At what share of In replaced by Al is the density of InO (I4/mmm) 5.35 g/cm³, to within 0.10 g/cm³? We find out with MACE-MPA-0+D3(BJ) calculations in MACE. Runs are possible only at 0, 25, 50, 75 and 100 %.

A run at 50 % opens the search with 4.74 g/cm³.

The value is too low. To learn which way it moves, we run at 25 % as well and obtain 5.31 g/cm³.

With this result inside the tolerance, the search ends. It takes two runs in all.